The minimum direct gap of NaNbO3 (P4/mbm) versus the biaxial strain in the (100) plane, and where it meets the target

Using PBEsol in GPAW, I searched for the biaxial strain in the (100) plane at which NaNbO3 (P4/mbm) has a minimum direct gap of 1.984 eV, within 0.005 eV. The available runs are at -1, -0.5, 0, +0.5 and +1 %, and computing at any other setting was not possible.

The first run, at 0 %, gives 1.961 eV. That is too low, and one run doesn't show which way to go, so the second run is at +1 %. It gives 1.905 eV. Based on a straight line through the previous two runs, about −0.41 % should do it. Running at −0.5 %, the nearest option, gives 1.986 eV. That matches 1.984 eV within tolerance, so the search is done.